# A search over crystals of space group Pmmm for a given effective electron mass

Calculations with PBEsol in VASP are used to identify which of 12 crystals of space group Pmmm has an effective electron mass of 0.280 mₑ, to within 0.010 mₑ. They are done one candidate at a time.

The table below lists the band gap of every candidate, taken from earlier calculations.

| candidate | band gap (eV) |
|---|---|
| RbMgHBr2 | 3.90 |
| Zr2HfSiO8 | 1.65 |
| HfTiSi2O8 | 1.55 |
| KMgHBr2 | 3.94 |
| ScInN2 | 1.09 |
| Cs2Pb2Br3Cl3 | 1.49 |
| TaNbO4F2 | 1.15 |
| YAl2GaN4 | 1.70 |
| Y3ScIn2N6 | 0.38 |
| YScInN3 | 0.74 |
| NaMgHBr2 | 3.50 |
| ZrGeO4 | 1.02 |

The choice is guided by earlier results for crystals of space group Pmmm, which show that those with a larger band gap mostly have a larger effective electron mass.

Starting with HfTiSi2O8, the effective electron mass is found to be 0.811 mₑ. Too high. We move to a smaller band gap and take Y3ScIn2N6, whose band gap is 0.38 eV. The result is 0.102 mₑ. According to a straight line through the last two points, the target lies at a band gap of about 0.67 eV. The remaining candidate closest to this is YScInN3 (0.74 eV), giving 0.262 mₑ. A linear estimate from the last two results suggests a band gap of about 0.78 eV. The closest remaining candidate is ZrGeO4, at 1.02 eV, which yields 0.285 mₑ. The result falls within the tolerance, and the search among the crystals stops here after four runs.